Matching a required volume per atom within crystals of space group Amm2

Which of 17 crystals of space group Amm2 has a volume per atom of 23.419 Å³, to within 0.900 Å³? Each candidate is calculated in turn with PET-OMat-S in UPET.

Each candidate's mean atomic mass is available beforehand and is given in the table.

| candidate | mean atomic mass (u) |
|---|---|
| Al4As3P | 45.46 |
| TaWO5 | 63.54 |
| Al11In | 34.30 |
| ZrNbCu2 | 77.81 |
| YZr2Al3Ni3 | 58.71 |
| SiC7 | 14.02 |
| Sn2Pb6Te5Se3 | 147.22 |
| TaWSi2Ge2 | 94.37 |
| NaLiNb2Se6 | 68.96 |
| La2CoPdSi4 | 69.44 |
| Zr3Hf2TiC2N4 | 63.21 |
| In12FeOs3 | 125.27 |
| Hf2NbMoO8 | 56.15 |
| BaTiO3 | 46.64 |
| Nb3V2N5 | 45.06 |
| TiAl2CoCu2 | 47.98 |
| TiTaMo4 | 102.10 |

Among crystals of space group Amm2, a higher mean atomic mass has mostly gone with a larger volume per atom in earlier results. The search uses this to pick the next candidate.

ZrNbCu2 is tried first and gives 16.308 Å³. The result falls short of the target, so a crystal with a higher mean atomic mass is needed. TiTaMo4, with 102.10 u, gives 16.161 Å³. The result for TiTaMo4 moved away from the target, against the rule of thumb, so the mean atomic mass is not all that counts. As the result is too low, the search moves to a higher mean atomic mass, choosing In12FeOs3 (125.27 u). This gives 22.819 Å³. The search is complete after three runs, as this is the crystal sought.